## Tuning the minimum direct gap of NaYAsBr (R3m) through the biaxial strain in the (0001) plane

The aim is to find the biaxial strain in the (0001) plane at which the minimum direct gap of NaYAsBr (R3m) reaches 3.03 eV, within 0.02 eV. Calculations with HSE06 in VASP 6.6.1 are used to answer this. All structures used here had first been relaxed with LDA. At settings other than -2, -1, 0, +1 and +2 %, no runs could be done.

The first run, at −1 %, gives 2.80 eV. The value is too low. Since a single run does not show the direction, a second run follows at −2 %, giving 2.71 eV. The last two runs give a linear estimate of about +1.6 %. The nearest setting to this is +2 %, where the result is 3.02 eV. The result lies close enough to 3.03 eV to count as a match, and the search stopped here.